For AlGaIn2Sb4 (P-4m2), the strain along [001] under uniaxial stress is sought that yields a minimum direct gap of 0.36 eV, with a tolerance of 0.01 eV. Answers are obtained from r2SCAN calculations carried out with GPAW. The available runs are restricted to settings of 0, +1, +2 and +3 %.

An initial calculation at +2 % yields 0.41 eV. The value lies above the target. To establish the direction of change, a second run at +1 % is made, giving 0.46 eV. A linear estimate based on the last two runs places the target near +3.0 %. The closest available setting is +3 %, which yields 0.36 eV. With this result inside the tolerance, the search is complete after three runs in total.